The question addressed here is which of 13 lead-doped crystals has a substitution energy of 1.91 eV, within 0.30 eV. The substitution energy is calculated for one candidate at a time with PET-OMat-S in UPET.

Previous calculations have established the change in volume per atom of each candidate, and these values are summarized in the table.

| candidate | crystal structure | defect | change in volume (%) |
|---|---|---|---|
| GaSb | zinc blende | Pb-doped, cell of 32 atoms | 2.4 |
| AlBN2 | P-4m2 | Pb-doped, cell of 32 atoms | 3.7 |
| AlGa3In2N6 | P3m1 | Pb-doped, cell of 48 atoms | 0.8 |
| Nb6AlGa | Pm-3 | Pb-doped, cell of 32 atoms | 1.5 |
| Sc2GaInO6 | R3 | Pb-doped, cell of 40 atoms | 3.1 |
| GaInP2 | P3m1 | Pb-doped, cell of 36 atoms | 0.9 |
| K2NaCl3 | P-3m1 | Pb-doped, cell of 24 atoms | 3.2 |
| AlAgTe2 | I-42d | Pb-doped, cell of 32 atoms | 2.8 |
| TaNb2C3 | P-3m1 | Pb-doped, cell of 24 atoms | 3.2 |
| CdPt3 | Cu3Au type | Pb-doped, cell of 32 atoms | 0.8 |
| LuInAu2 | Heusler | Pb-doped, cell of 32 atoms | 1.1 |
| Al2CoAg | P4/mmm | Pb-doped, cell of 32 atoms | 3.9 |
| PtBi | NiAs type | Pb-doped, cell of 32 atoms | −0.1 |

Earlier results for lead-doped crystals show that those with a larger change in volume per atom mostly have a higher substitution energy, and this tendency guides the choice of candidates.

Starting with Pb-doped TaNb2C3, the calculated substitution energy amounts to 7.57 eV.

The value lies above the target. The next candidate is therefore Pb-doped AlGa3In2N6, with a smaller change in volume per atom of 0.8 %, and its calculation yields 2.02 eV.

With this value the search is complete, as this crystal meets the requirement.